# Search over biaxial strain in the (11-20) plane for a prescribed density in ZnGeO3 (R-3)

The aim is to find the biaxial strain in the (11-20) plane at which the density of ZnGeO3 (R-3) equals 6.354 g/cm³ to within 0.009 g/cm³. Calculations were performed with PBEsol in Quantum ESPRESSO. Calculations are available only at -2.25, -1.5, -0.75 and 0 %.

The first run, at 0 %, gives 6.229 g/cm³.

The value obtained so far is too low, and stretching a crystal usually lowers its density. The search therefore moved to -1.5 %, where the result is 6.348 g/cm³.

With this result inside the tolerance, the search is complete. It required two runs.